**The mean nearest-neighbour distance across crystals that contain titanium and how to locate a target value**

Which of these 15 crystals that contain titanium has a mean nearest-neighbour distance of 2.14 Å, within 0.03 Å? We calculate the mean nearest-neighbour distance with MACE-MPA-0 in MACE 0.3.16, one candidate at a time.

We do know one thing in advance: the mean atomic mass of each candidate, listed below.

| candidate | structure | mean atomic mass (u) |
|---|---|---|
| Ti3Cd2O8 | R-3m | 38.2 |
| TiPt | P4/mmm | 121.5 |
| TiCuSb | P6_3/mmc | 77.7 |
| TiAlCu6 | Pmm2 | 57.0 |
| Mg2TiSiO6 | R3 | 22.1 |
| Ti4WMo3C4N4 | P3m1 | 48.0 |
| BaTiS3 | P6_3/mmc | 56.3 |
| TiTa3Zn2Si2 | Fmm2 | 97.2 |
| TiZn2Pd | P4/mmm | 71.3 |
| SrTi2SnO6 | P4/mmm | 39.8 |
| Ti3AlCu4 | Im-3m | 53.1 |
| ZrTiGe | P-62m | 70.6 |
| TiAlNiRh | P4mm | 59.1 |
| Hf2Ti3CrN6 | P-6 | 53.1 |
| SrCaTiPtO6 | I-4 | 46.7 |

Among crystals that contain titanium, a higher mean atomic mass has mostly gone with a larger mean nearest-neighbour distance in earlier results. This tells us where to look first. The first candidate is TiCuSb, and its mean nearest-neighbour distance comes out as 2.69 Å. The result is above the target, so the next candidate should have a lower mean atomic mass. We take Ti3Cd2O8, whose mean atomic mass is 38.2 u, and get 2.00 Å. A straight line through the last two results puts the target at a mean atomic mass of about 46.2 u. Of the candidates left, SrCaTiPtO6 comes nearest, with 46.7 u, and it gives 2.08 Å. That is too low, so we turn to a crystal with a higher mean atomic mass: Ti3AlCu4, with 53.1 u. It gives 2.65 Å. From the last two results, a straight line suggests a mean atomic mass of roughly 47.4 u. Among the candidates still open, Ti4WMo3C4N4 is closest with 48.0 u. It gives 2.16 Å. This crystal meets the target of 2.14 Å within the tolerance, so it is the one we were looking for. The search took five runs.